Determination of the biaxial strain in the (001) plane that gives Ni3Pd2PtSi3 (Pm) a prescribed strain normal to the plane

This entry determines the biaxial strain in the (001) plane at which Ni3Pd2PtSi3 (Pm) attains a strain normal to the plane of 1.51 %, within a tolerance of 0.30 %. The calculations use MACE-MPA-0 and were run in MACE 0.3.16. Only the settings -2, -1, +1 and +2 % are accessible to calculation.

The search begins at +1 %, where the value obtained is -1.30 %. The next run uses -2 % and gives 2.74 %. This setting was chosen because the value so far was too low, and a crystal that is stretched in a plane usually gets thinner across it.

On a linear estimate from the preceding two runs, the target should be met near -1.1 %. The next run is at -1 %, the nearest setting available, and gives 1.36 %. The result is thus close enough to the target, and the search is complete after three runs.

For reference, every run is collected below in the order of execution.

| strain (%) | normal strain (%) |
|---|---|
| 1 | -1.30 |
| -2 | 2.74 |
| -1 | 1.36 |